The task was to determine the biaxial strain in the (100) plane that brings the minimum optical phonon frequency of TiSi (Cmmm) to 133.14 cm⁻¹ within 1.00 cm⁻¹. I used PBEsol in SIESTA 5.4.2 for this. Runs are possible only at the following settings: -0.5, 0, +0.5 and +1 %.

I began at -0.5 %, which gave 159.41 cm⁻¹.
With the extreme setting of the first run giving too high a result, every remaining candidate lay on a single side of it. Of these, 0 % was tried next, and the calculation returned 147.09 cm⁻¹.
A linear estimate from the last two runs places the target at about +0.57 %. I ran the nearest available setting, +0.5 %, and obtained 138.86 cm⁻¹.
A linear estimate based on the last two runs gives about +0.85 %, so I took the nearest available setting, +1 %. It gave 133.35 cm⁻¹.
As this is within the tolerance, no further runs were needed. The search took four runs in total.